# The number of layers needed for a chosen band gap in MgCl2 (R-3m)

Target: a band gap of 6.09 eV for MgCl2 (R-3m), with a tolerance of 0.02 eV. We vary the number of layers and calculate each case with PBE+D3(BJ) in GPAW 26.7.0. Only 1, 2, 3 and 4 layers are possible settings for a run here.

At 2 layers the result is 5.96 eV. The value falls short, but one run gives no direction. At 4 layers we get 5.75 eV. We stepped the wrong way, so we turn around to 1 layer. The result is 6.09 eV. That meets the target: 1 layer, with 6.09 eV, after three runs.